Among 9 crystals that contain tantalum, one with a Fermi velocity of 3.222 ×10⁵ m/s, within 0.100 ×10⁵ m/s, is sought. Calculations use RPBE in ABINIT 10.8.3, one candidate per run. Structural relaxation was done separately, with PBEsol, prior to these calculations.

For guidance, the already known mean atomic mass of the candidates is tabulated below.

```json
[
  {"candidate": "Li2TiTa", "structure": "Pmm2", "mean atomic mass (u)": 61},
  {"candidate": "TaW", "structure": "Cmmm", "mean atomic mass (u)": 182},
  {"candidate": "TaC", "structure": "zinc blende", "mean atomic mass (u)": 96},
  {"candidate": "TaMo", "structure": "Cmmm", "mean atomic mass (u)": 138},
  {"candidate": "TaSi", "structure": "I-4m2", "mean atomic mass (u)": 105},
  {"candidate": "Li2HfTa", "structure": "Pmm2", "mean atomic mass (u)": 93},
  {"candidate": "TaNb", "structure": "Cmmm", "mean atomic mass (u)": 137},
  {"candidate": "TiTaC2", "structure": "R-3m", "mean atomic mass (u)": 63},
  {"candidate": "Li2ScTa", "structure": "Pmm2", "mean atomic mass (u)": 60}
]
```

Earlier results for crystals that contain tantalum show that a higher mean atomic mass mostly goes with a higher Fermi velocity. This guides the choice among crystals that contain tantalum.

1. Li2HfTa is calculated first. Its Fermi velocity is 4.581 ×10⁵ m/s.
2. To bring the value down, a crystal with a lower mean atomic mass is taken: Li2ScTa, at 60 u. Its result is 3.185 ×10⁵ m/s.

The target of 3.222 ×10⁵ m/s is met by this crystal, and the search stops here.